For FeI2 (single layer), where does the mean nearest-neighbour distance hit 2.8365 Å, to within 0.0050 Å, as we vary the biaxial strain in its plane? We find out with SevenNet-l3i5 in SevenNet. Keep in mind, though, that runs are possible at -2.4, -1.2, 0, +1.2 and +2.4 % and nowhere in between.

First we try −2.4 %. That gives 2.6781 Å. What we have so far is too low. Physics helps here: stretching a crystal usually moves its atoms apart. Following that, the next setting is −1.2 %, and it gives 2.8080 Å. We're heading in the right direction, just not far enough yet. Going on to 0 % gives 2.8243 Å. Drawing a straight line through the last two points puts the target near +0.9 %, so we go to +1.2 %, the closest available setting, and get 2.8385 Å. That result is within the tolerance, and the search ends.